## Screening crystals that contain zinc for a wanted band gap

This search covers 14 crystals that contain zinc and looks for a band gap of 0.700 eV within 0.090 eV, using PBEsol+U as implemented in VASP 6.6.1 for one candidate after another. Before starting, it helps to have the volume per atom of each candidate at hand. These values come from earlier calculations:

\begin{tabular}{lrr}
\hline
candidate & structure & volume per atom (Å³) \\
\hline
ZnCd3Se2S2 & P3m1 & 24.9 \\
HgZnTe2 & P-4m2 & 30.9 \\
Mg2ZnHgTe2S2 & Fmm2 & 26.8 \\
Mg3Zn3SeS5 & P3m1 & 21.1 \\
Ba3ZnP2O & P4/mmm & 30.0 \\
Mg2ZnHgTe3S & Cm & 29.3 \\
MgZn5S6 & P3m1 & 19.0 \\
Cs2MgZnF6 & Fm-3m & 14.5 \\
ScZnInO4 & R3m & 12.4 \\
Zn5PbS6 & P3m1 & 20.3 \\
Ba2ZnTeO6 & Fm-3m & 13.2 \\
ZnCdSeS & P3m1 & 23.3 \\
MgZnSiGeP4 & I-4 & 20.2 \\
ZnAg2SiSe2S2 & C2 & 21.5 \\
\hline
\end{tabular}

Among crystals that contain zinc, a larger volume per atom mostly goes with a smaller band gap, according to earlier results. This tells us where to look first.

First up is ZnAg2SiSe2S2, with a result of 0.859 eV.

To bring the value down we choose a larger volume per atom: ZnCdSeS has 23.3 Å³ and gives 0.670 eV.

This is close enough to the target of 0.700 eV, and the search ends with this crystal after two runs.